The task is set for NiB (NiAs type). At which biaxial strain in the (0001) plane does its density come to 6.78 g/cm³, within 0.01 g/cm³? Calculations with PET-OMat-S in UPET 0.3.1 are used to answer this. Calculations can be carried out at 0, +1, +2 and +3 %, and at no other settings.

The search is started at +2 %. The result is 6.62 g/cm³. 0 % is chosen next. The reason is that the current value is too low and stretching a crystal usually lowers its density. The run at 0 % gives 6.77 g/cm³. With this, the tolerance is met after two runs. No further runs are made.